# Pressure as a control on the mean nearest-neighbour distance of Li2O (antifluorite)

Using SevenNet-0 in SevenNet 0.13.0, we look for the pressure that brings the mean nearest-neighbour distance of Li2O (antifluorite) to 2.0039 Å, within 0.0020 Å. We treat the settings as a discrete list: 0, 1.5, 3, 4.5 and 6 GPa. A run at any value outside this list is not possible.

We start with 6 GPa and obtain 1.9697 Å. The last value is too low, and pressure usually brings the atoms closer together. So we step to 3 GPa, where the calculation returns 1.9908 Å. The last two runs, joined by a straight line, put the target at about 1.1 GPa. We take 1.5 GPa as the nearest setting and find 2.0035 Å. The result matches 2.0039 Å within the tolerance, which ends the search.